Using tblite with GFN1-xTB, we search for the strain along [1-100] under uniaxial stress giving WS2 (P6_3/mmc) a density of 8.08 g/cm³, within 0.01 g/cm³. The available settings are -1.5, -0.75, 0, +0.75 and +1.5 %, and runs are limited to these.

The first run, at 0 %, gives 8.04 g/cm³. The value so far is too low. Since stretching a crystal usually lowers its density, the next run uses -0.75 %, which gives 8.08 g/cm³. The target of 8.08 g/cm³ is thus met within the tolerance after two runs.